This search goes through 12 crystals that contain gallium to find one with a band gap of 2.52 eV within 0.10 eV. The calculations use PBE in VASP, one crystal at a time. The following table lists the mean nearest-neighbour distance of each candidate, taken from earlier calculations.

```
candidate,mean nearest-neighbour distance (Å)
Ga7As6P (R3m),2.46
AlGaIn6N8 (Pm),2.07
BaGaCuF6 (P312),2.05
Ga2InAsP2 (P4mm),2.53
GaInAsP (Pmm2),2.49
Ga5As4P (I-4m2),2.46
YAlGaN3 (P2_1),1.97
Ga3Sb2P (C222_1),2.50
Al2Ga3In3As8 (P3m1),2.53
Y2AlGaO6 (R-3),1.98
AlGaSe3 (R32),2.56
Ga3Au3Bi2 (Pmm2),2.67
```

Earlier results for crystals that contain gallium show that those with a larger mean nearest-neighbour distance mostly have a smaller band gap. This guides the choice of the next candidate.

The search begins with Ga2InAsP2. Its calculated band gap is 0.00 eV.

The result lies below the target. We therefore move to a smaller mean nearest-neighbour distance and calculate AlGaIn6N8 (2.07 Å), which yields 0.00 eV.

This is too low, so a crystal with a smaller mean nearest-neighbour distance is next: YAlGaN3, whose mean nearest-neighbour distance is 1.97 Å. It gives 2.49 eV.

It matches the target of 2.52 eV within the tolerance, and the search stops after three runs.